The aim here is to find the biaxial strain in the (001) plane at which the band gap of AlPbH2O2F3 (P-1) reaches 5.852 eV, within 0.009 eV. Calculations with HSE06@PBE in GPAW 26.7.0 provide the answer. The geometry of each crystal came from an earlier relaxation with PBE, a method other than the one used for the values here. Runs are available at -2.4, -1.2, 0, +1.2 and +2.4 % and at no other settings.

The first run, at 0 %, gives 5.809 eV.
Too low, then. With just one result there is no telling which way to turn, so the search tries +2.4 % next and obtains 5.879 eV.
A linear estimate from the last two runs points to roughly +1.5 %, so the next run uses the nearest available setting, +1.2 %, and yields 5.848 eV.
This result is close enough to the target of 5.852 eV, and the search stops.